# Finding the strain along [001] under uniaxial stress that gives ZrHf3O8 (P-42m) the wanted band gap

We looked for the strain along [001] under uniaxial stress at which the band gap of ZrHf3O8 (P-42m) comes to 4.88 eV, give or take 0.01 eV. All runs were done with rSCAN in GPAW 26.7.0. All geometries were relaxed with PBEsol first, and the values here were calculated on those. The available runs cover -2, -1, 0, +1 and +2 %, and nothing in between or beyond.

A first calculation at 0 % comes out at 4.99 eV.

The target is lower than that, but one point isn't enough to know which way to go. A run at +1 % gives 5.02 eV.

This step took the value further from the target, so the next run is at −1 %, on the opposite side. The result is 4.88 eV.

That result is within the tolerance, which ends the search.